## Tuning the density of PtS (P4_2/mmc) by biaxial strain in the (001) plane

To pin down the biaxial strain in the (001) plane at which PtS (P4_2/mmc) had a density of 10.57 g/cm³, within 0.02 g/cm³, a series of PBEsol runs was made in Quantum ESPRESSO 7.5. Only a fixed set of settings was available for the simulations: -3, -2, -1 and 0 %.

Starting at 0 %, the calculation returned 10.33 g/cm³.

The value so far was too low. Since stretching a crystal usually lowers its density, the next run used -1 %, which gave 10.45 g/cm³.

According to a linear estimate from the last two points, the target lay at about -2.0 %. The run at -2 %, the nearest setting, gave 10.57 g/cm³.

That settled it. The result lay within the tolerance, and three runs had been enough.